# Search for the number of layers that gives MoSe2 (R3m) the wanted minimum direct gap

Here the question is at what number of layers the minimum direct gap of MoSe2 (R3m) comes to 2.082 eV within 0.010 eV, and it is answered by HSE06@PBE calculations run in GPAW. All crystal structures were relaxed beforehand with PBE+D3(BJ). At 1, 2, 3 and 4 layers, and at no other setting, runs could be performed.

Starting at 4 layers, the calculation yields 1.942 eV.

The first run was made at one end of the available range, and its result was too low. Only settings on one side of it therefore remain, and the next run uses 3 layers, which gives 2.015 eV.

Moving in the same direction but further, to 2 layers, yields 2.088 eV.

That is close enough to 2.082 eV, and the search concludes after three runs.

Below, the complete set of runs described in this section is given in the sequence in which they were made.

```
layers	minimum direct gap (eV)
4	1.942
3	2.015
2	2.088
```